The aim here is to find the biaxial strain in the (10-10) plane at which the volume per atom of MgZn2O3 (P3m1) reaches 11.55 Å³ within 0.02 Å³, using MACE-MPA-0+D3(BJ) calculations in MACE 0.3.16. Runs are available at -4.5, -3, -1.5 and 0 % and at no other settings, which means the setting in question can only be one of these.

The search begins at 0 %, where the result is 12.05 Å³.
It is known that stretching a crystal usually gives it more volume. With the current value too high, this pointed the search toward -1.5 %, and the run there gave 11.89 Å³.
A straight line through the last two runs reaches the target at about -4.7 %, so the nearest available setting, -4.5 %, is taken next and gives 11.56 Å³.
This lies within the tolerance, so the search ends here after three runs.